Finding the pressure that gives RbTe2Se6 (R-3m) the wanted lattice parameter c

So, for RbTe2Se6 (R-3m), we're looking for the pressure where the lattice parameter c comes out at 23.073 Å, within 0.040 Å. Each run is a rev-vdW-DF2 calculation in CP2K. Our options for the calculation are 0, 1, 2 and 3 GPa. Any answer has to be one of these.

Starting with 0 GPa, the result is 23.990 Å. So far the result is too high. We know that pressure usually shortens the lattice parameters. That points us to 2 GPa, which comes out at 23.356 Å. Put a straight line through the last two results and it crosses the target around 2.9 GPa. The closest setting on offer is 3 GPa, which gives 23.091 Å. So we are within the tolerance of the target and can stop here.